The question is which of 10 crystals that contain germanium has a mean nearest-neighbour distance within 0.030 Å of 2.365 Å. PBE+D3(BJ) calculations in VASP are done for one candidate at a time.

Known values of mean atomic mass for each candidate are given in the table.

\begin{tabular}{lrr}
\hline
candidate & structure & mean atomic mass (u) \\
\hline
GeSnSe2S2 & P-3m1 & 68.90 \\
SiGeP2Cl2 & Pmm2 & 38.93 \\
SiGeBi2Cl2 & Pmm2 & 98.26 \\
In2Ge2O7 & C2/m & 44.26 \\
GeSnSe4 & P2/m & 84.54 \\
GeSn3Se4S4 & P3m1 & 72.74 \\
CaGe2 & I4/mmm & 61.78 \\
SiGeN2O & Cm & 28.95 \\
SiGeSb2Cl2 & Pmm2 & 69.19 \\
Li2AuGe & F-43m & 70.87 \\
\hline
\end{tabular}

Earlier results for crystals that contain germanium show that those with a higher mean atomic mass mostly have a larger mean nearest-neighbour distance. This was used to guide the choice.

For the first candidate, Li2AuGe, the result is 2.650 Å. The value is above the target, and In2Ge2O7, with a lower mean atomic mass of 44.26 u, is tried next. It gives 1.849 Å. A straight line through the last two results puts the target at a mean atomic mass of about 61.40 u. Of the crystals left, CaGe2 comes nearest, at 61.78 u, and gives 2.560 Å. Based on the results and the rule used to guide the search, the crystal sought should have a mean atomic mass between 44.26 u and 61.78 u. None of the remaining candidates falls within these limits, so the search was stopped. The nearest value came from CaGe2 (2.560 Å).